At what share of Cl replaced by Br does the mean nearest-neighbour distance of InCl (single layer) come to 2.913 Å, within a tolerance of 0.008 Å? This is settled by calculations at the PBEsol level in Quantum ESPRESSO. Calculations are, however, available only at 0, 25, 50, 75 and 100 %, so the answer must be drawn from these settings alone.

Starting at 25 %, one obtains 2.838 Å. This is too low, and a single run does not show in which direction to proceed, so a second run is made at 0 %. It gives 2.800 Å. A straight line through the last two runs reaches the target at about 74 %. The nearest available setting is 75 %, which gives 2.917 Å. The target of 2.913 Å is reached at 75 %, with a value of 2.917 Å, after three runs.